The biaxial strain in the (10-10) plane at which the density of SiC (wurtzite) reaches 3.12 g/cm³, within 0.01 g/cm³, is sought by calculations with PBEsol in GPAW. The available settings are limited to -0.8, 0, +0.8 and +1.6 %.

A value of 3.20 g/cm³ results from the initial run at 0 %. Because stretching a crystal usually lowers its density, and the value so far is too high, the search was moved to +0.8 %. A value of 3.16 g/cm³ was found.

A straight line through the last two runs reaches the target at about +1.60 %. The nearest available setting, +1.6 %, gives 3.12 g/cm³. This lies within the tolerance of the target, and the search is stopped here.